### Worked exercise: searching point defects in crystals that contain niobium for a given defect formation energy

Exercise: search 11 point defects in crystals that contain niobium for a defect formation energy of 6.23 eV. The tolerance is 0.20 eV. We calculate one candidate at a time with PBE in GPAW. Before starting, we collect the outward shift of the neighbours of each candidate. These results come from earlier calculations and appear in the table below.

| candidate | crystal structure | defect | mean outward shift of neighbours (Å) |
|---|---|---|---|
| NbSF2 | P4/mmm | S vacancy, cell of 31 atoms | 0.176 |
| Nb3Ge | Pm-3n | Nb vacancy, cell of 31 atoms | 0.004 |
| HfNbC2 | Pmmn | Nb vacancy, cell of 31 atoms | 0.079 |
| TaNbP4 | Cm | Nb-on-Ta antisite, cell of 36 atoms | -0.001 |
| NbGaC2 | P6_3mc | C vacancy (next to 1 Ga and 3 Nb), cell of 31 atoms | -0.008 |
| HfNb2VC4 | R3m | Nb vacancy (site 1 of 2), cell of 31 atoms | 0.017 |
| NbSe2 | – | Nb vacancy, sheet, cell of 35 atoms | -0.034 |
| Ta2Nb2C3 | R3m | Nb vacancy (6-fold site), cell of 27 atoms | 0.035 |
| NbGe2 | P6_222 | Ge-on-Nb antisite, cell of 27 atoms | 0.057 |
| TiTaNbC3 | P3m1 | Ti vacancy, cell of 23 atoms | 0.056 |
| TaNbC2 | R-3m | Ta vacancy, cell of 27 atoms | 0.048 |

Among point defects in crystals that contain niobium, a larger outward shift of the neighbours mostly goes with a higher defect formation energy. This is known from earlier results. It helps us choose the next candidate.

1. First we take the Nb vacancy in Ta2Nb2C3. Its defect formation energy is 4.91 eV.
2. The result falls short of the target. The next candidate should have a larger outward shift of the neighbours. We take the Nb vacancy in HfNbC2, whose outward shift of the neighbours is 0.079 Å, and obtain 6.19 eV.

The tolerance is met. We have found the crystal after two runs.